**Finding the biaxial strain in the (10-10) plane at which SiGe2Sn (R3m) reaches a target density**

We sought the biaxial strain in the (10-10) plane at which the density of SiGe2Sn (R3m) reaches 4.83 g/cm³, within 0.01 g/cm³, using PBEsol calculations in VASP 6.6.1. Runs can be carried out only at -1, -0.5, 0, +0.5 and +1 %, with no intermediate settings.

The search starts at +0.5 % with a result of 4.86 g/cm³.

So far the value is too high. It is known that stretching a crystal usually lowers its density, and the search therefore continues with +1 %, for which we obtain 4.83 g/cm³.

With this result inside the tolerance, the search stops, having taken two runs in total.